### Screening aluminium-doped crystals for a target substitution energy

Which of 11 aluminium-doped crystals has a substitution energy within 0.2 eV of -2.0 eV? Candidates are calculated one by one with MACE-MPA-0 in MACE 0.3.16.

The change in volume per atom of each candidate is known from earlier calculations and is listed below.

```
candidate    crystal structure                      defect  change in volume (%)
Ni2Pd2SiGe3                 Pm  Al-doped, cell of 32 atoms                 0.479
Zn4BeTe2Se3               Imm2  Al-doped, cell of 30 atoms                -0.302
BeCdGe2As4                 I-4  Al-doped, cell of 40 atoms                -1.114
ZnCd3O4                  P-43m  Al-doped, cell of 32 atoms                -0.783
Mn3Ni3AsP2                 P-6  Al-doped, cell of 27 atoms                 1.822
CsCdF3        cubic perovskite  Al-doped, cell of 35 atoms                -1.252
Si3CO8                      C2  Al-doped, cell of 48 atoms                 0.840
Zn3N2                     Ia-3  Al-doped, cell of 40 atoms                -0.321
HgTe               zinc blende  Al-doped, cell of 32 atoms                 0.225
CdO                  rock salt  Al-doped, cell of 32 atoms                -1.870
Si2SnC3                     Cm  Al-doped, cell of 24 atoms                 1.169
```

To steer the search, the trend from earlier results for aluminium-doped crystals is used. Where the change in volume per atom is larger, the substitution energy is mostly higher as well.

1. Al-doped Mn3Ni3AsP2 is calculated first and gives 1.2 eV.
2. To bring the value down, Al-doped Zn4BeTe2Se3 is calculated next, with a smaller change in volume per atom of -0.302 %. It yields 0.3 eV.
3. Since the value is above the target, a crystal with a smaller change in volume per atom is chosen next. This is Al-doped CdO (-1.870 %), which gives -3.5 eV.
4. On a linear estimate, the target corresponds to a change in volume per atom of about -1.251 %. Among the candidates not yet tried, Al-doped CsCdF3 is closest with -1.252 %. Its result is -4.4 eV.
5. The rule of thumb fails for Al-doped CsCdF3, whose result lies further from the target. The change in volume per atom is thus not decisive on its own, and further candidates are calculated. Since the value is below the target, a crystal with a larger change in volume per atom is chosen next. This is Al-doped Zn3N2 (-0.321 %), which gives -2.1 eV.

This crystal is the one that was looked for, and the search ends here.